# A search for bulk modulus among crystals that contain nickel

This search uses PBEsol in GPAW to calculate the bulk modulus of 13 crystals that contain nickel, one at a time, until one comes to 104.3 GPa within 8.0 GPa. For every candidate, earlier calculations provide the formation energy, listed below.

| candidate | structure | formation energy (eV/atom) |
|---|---|---|
| Al2GaNi2 | P3m1 | -0.5740 |
| NiCuSe2S2 | P2/m | -0.2172 |
| CsKNiF6 | F-43m | -2.2106 |
| VCoNiSi3 | R3m | -0.4999 |
| NiF2 | P4_2/mnm | -1.5980 |
| K2NiAs2 | Cmcm | -0.4000 |
| AlNi3 | Cu3Au type | -0.4418 |
| Ni3Cu | Cu3Au type | 0.0400 |
| GaNi3 | Cu3Au type | -0.3164 |
| KNiF3 | cubic perovskite | -2.1679 |
| AlCoNiRu | F-43m | -0.1459 |
| ZrNi | CsCl type | -0.3728 |
| NiIrGe2 | Pmc2_1 | -0.3706 |

Previous results for crystals that contain nickel point to a simple pattern. Where the formation energy is higher, the bulk modulus is mostly higher as well, and the search follows that.

1. The search opens with K2NiAs2, and the result is 23.6 GPa.
2. Too low, so the next pick has a higher formation energy. That is Ni3Cu, at 0.0400 eV/atom, and it comes out at 213.9 GPa.
3. By a straight line through the two latest points, the target corresponds to a formation energy of about -0.2134 eV/atom. We pick NiCuSe2S2, at -0.2172 eV/atom, and get 99.1 GPa.

That is a match, which ends the search after three runs.